To identify which of 11 crystals that contain antimony has a bulk modulus of 175.9 GPa, within 5.0 GPa, candidates are calculated singly with HSE06 in VASP 6.6.1.

Values of formation energy for all candidates are available from previous calculations:

```
candidate              formation energy (eV/atom)
Cd2Si2Sb3As (C2)                            -0.04
CdSiSb2 (I-42d)                              0.00
ZrIrSb (half-Heusler)                       -1.24
Al4GaSb2As3 (I-4m2)                         -0.46
CdSiSbAs (I2_12_12_1)                       -0.08
TiIrSb (half-Heusler)                       -1.06
Mg2Ge2SbAs2P (C2)                           -0.29
Cd2Si2SbAs3 (C2)                            -0.14
HfIrSb (half-Heusler)                       -1.19
MgGeSbAs (I2_12_12_1)                       -0.22
CsZnSb (P-6m2)                              -0.47
```

The choice of candidates follows a trend seen in earlier results for crystals that contain antimony, where a higher formation energy mostly goes with a lower bulk modulus.

First, CdSiSb2 is calculated. Its bulk modulus is 52.1 GPa.

Too low. Moving to a lower formation energy, the next candidate is HfIrSb (-1.19 eV/atom), with a result of 176.3 GPa.

The search ends here, since this crystal meets the target within the tolerance.